**Solving for pressure: the minimum direct gap of Sr2ZnWO6 (Fm-3m)**

For Sr2ZnWO6 (Fm-3m), we search for the pressure at which the minimum direct gap equals 3.03 eV within 0.01 eV. All runs use PBEsol in GPAW. The set of possible settings consists of 0, 2, 4 and 8 GPa and nothing in between.

We start at 0 GPa and obtain 3.09 eV.
We start at the end of the available settings, and the value comes out too high. The remaining settings all lie on one side, so we take 2 GPa next and find 3.06 eV.
A straight line through the last two runs reaches the target at about 4.0 GPa. The nearest available setting, 4 GPa, gives 3.03 eV.
With this run the target 3.03 eV is met within the tolerance. The search is complete after three runs.